Among 11 crystals of four elements, the question is which has a band gap of 2.0 eV, within 0.2 eV. To answer it, candidates are calculated in turn with HSE06@PBE in GPAW. The crystal structures were relaxed beforehand with PBEsol, a different method from the one used for the values here.

For all candidates the mean atomic mass is known beforehand. The table below gives it.

| candidate | mean atomic mass (u) |
|---|---|
| Al2Ga4AsP5 (Cm) | 46.89 |
| SiGe2SnO8 (C2/m) | 35.00 |
| Cd6Te4SeS (Cm) | 107.99 |
| Na4WMoO8 (F-43m) | 35.70 |
| Ba2MgSO6 (Fm-3m) | 42.70 |
| Ga4SbAsP2 (I-4) | 67.19 |
| Mg2Zn3HgTe6 (P3m1) | 100.91 |
| ZnCd2SeS2 (I-4m2) | 72.22 |
| Al2BAs2P (P3m1) | 40.93 |
| Cs2KYCl6 (Fm-3m) | 60.65 |
| Sr2HfSnO6 (P4/mmm) | 56.84 |

Earlier data on crystals of four elements show a tendency that helps here. Those with a higher mean atomic mass mostly have a smaller band gap, and the next candidate is chosen accordingly.

The first calculation, for Na4WMoO8, gives a band gap of 6.4 eV.

The value is too high. A higher mean atomic mass should help, so Mg2Zn3HgTe6 (100.91 u) is next. Its result is 1.3 eV.

Because this is too low, we try ZnCd2SeS2, which has a lower mean atomic mass (72.22 u), and obtain 2.0 eV.

This crystal meets the target of 2.0 eV, and the search stops after three runs.